Among 11 films that contain indium, we search for one with an ionisation energy of 5.37 eV within 0.03 eV. Candidates are computed one by one using PBE in Quantum ESPRESSO 7.5.

As a starting point, the table below gives the band gap of each candidate from earlier calculations.

| candidate | crystal structure | film | band gap (eV) |
|---|---|---|---|
| CuInS2(110) | I-42d | 9.9 Å | 0.58 |
| AlGaInAs3(010) | Cm | 4.2 Å | 1.72 |
| GaInAsN(11-20) | R3m | 3.8 Å | 1.62 |
| Ga4InAs5(11-20) | R3m | 6.2 Å | 0.41 |
| InCu3O2(0001) | R-3m | 9.8 Å | 0.15 |
| Al2In3As4P(11-20) | R3m | 4.2 Å | 1.78 |
| In5AsP4(100) | I-4m2 | 4.2 Å | 1.67 |
| Ga4In2AsP4N(100) | – | 8 Å, N at the surface | 0.96 |
| AlIn4As3P2(11-20) | R3m | 8.5 Å | 1.11 |
| GaIn4As3P2(100) | Imm2 | 6.4 Å | 0.46 |
| Al5Ga5In5Sb6As9(010) | – | 10 Å, Sb at the surface | 0.28 |

For films that contain indium, earlier results show that a larger band gap mostly goes with a higher ionisation energy. This trend guides the choice of the next candidate.

First in line is Al5Ga5In5Sb6As9(010), with an ionisation energy of 4.35 eV.

Since the value is too low, Al2In3As4P(11-20) is tried next, having a larger band gap of 1.78 eV. It yields 5.37 eV.

This crystal is the one sought, and the search ends after two runs.